### Identification among single layers of a crystal with a given electron affinity

The aim is to identify, among 12 single layers, one whose electron affinity equals 4.375 eV within 0.100 eV. Each candidate is calculated separately in CP2K using PBE+D4.

Earlier calculations provide the band gap for every candidate, as given in the following table.

| candidate | band gap (eV) |
|---|---|
| Bi2S3 | 1.462 |
| InTe | 1.598 |
| CdCl2 | 3.987 |
| BP | 0.889 |
| AlHSO | 4.066 |
| GaSe | 2.058 |
| Bi4Te2Se3S | 0.824 |
| B2PN | 1.891 |
| Bi2Se3 | 0.950 |
| SbPO4 | 3.991 |
| Al2BN3 | 3.394 |
| Bi2Te3 | 1.022 |

Earlier results for single layers show that those with a larger band gap mostly have a smaller electron affinity. This trend guides the choice of the next candidate.

1. The search begins with Bi4Te2Se3S, for which the calculated electron affinity is 4.538 eV.
2. With the value too high, Bi2Te3 is chosen next for its larger band gap of 1.022 eV. The calculation returns 4.361 eV.

This crystal therefore meets the target of 4.375 eV within the tolerance and is the one sought.